The goal is the biaxial strain in the (0001) plane that brings the bulk modulus of InN (wurtzite) to 135.78 GPa, with a tolerance of 1.00 GPa. The runs use PBEsol in Quantum ESPRESSO. For this question, the workflow performs runs at -1.2, 0, +1.2 and +2.4 % and at no intermediate setting.

A first run at +1.2 % returns 126.91 GPa. This is too low, and one run does not show which way to move, so the second run goes to -1.2 %. It gives 145.46 GPa. The last two runs, joined by a straight line, point to roughly +0.1 %. At 0 %, the nearest available setting, the result is 136.15 GPa. With the result inside the tolerance around the target of 135.78 GPa, the search finishes after three runs.